At which biaxial strain in the (001) plane does the density of Ba2HfS4 (I4/mmm) come to 5.21 g/cm³, within 0.01 g/cm³? Calculations with SevenNet-0+D3(BJ), performed in SevenNet 0.13.0, are used to answer this. Calculations are available only at the following settings: -2.25, -1.5, -0.75 and 0 %.

At 0 %, the initial run gives 5.06 g/cm³. With the result too low, the next setting is chosen on the side indicated by physics: stretching a crystal usually lowers its density. The run at -1.5 % returns 5.17 g/cm³. A linear estimate from the last two runs places the target near -2.05 %. The run is therefore made at -2.25 %, the closest available setting, and gives 5.22 g/cm³. This satisfies the tolerance, and the search is concluded.